The aim is to find which of 9 films with (010) faces that contain oxygen has an ionisation energy of 8.004 eV, within 0.100 eV, calculating one candidate at a time with PBE+U in SIESTA 5.4.2. As input, the calculations used structures previously relaxed with PBEsol. Earlier calculations already provide band gap for all candidates, summarised in this table.

| candidate | crystal structure | film | band gap (eV) |
|---|---|---|---|
| VTlO3(010) | Pbcm | 21.9 Å | 2.8 |
| TiGeO4(010) | Cmmm | 12.9 Å | 1.7 |
| ZrTiO4(010) | P2_1/m | 3.8 Å | 4.3 |
| Ca3MnO4(010) | C2/m | 8.3 Å | 1.2 |
| V2O5(010) | Pmmn | 5.8 Å | 1.8 |
| Li2FeCoO4(010) | C2/m | 4.2 Å | 0.2 |
| HfTiO4(010) | P2_12_12 | 10.1 Å | 3.2 |
| ScIn2Cu3O6(010) | C2/m | 4.9 Å | 0.9 |
| TiO2(010) | Pbca | 4.6 Å | 3.8 |

Earlier results for films with (010) faces that contain oxygen show that those with a larger band gap mostly have a higher ionisation energy. This guides the choice among the candidates.

The search begins with Ca3MnO4(010), which gives 2.060 eV. The value lies below the target. A candidate with a larger band gap is needed. TiO2(010), at 3.8 eV, gives 8.022 eV. That matches 8.004 eV closely enough, so the search stops after two runs.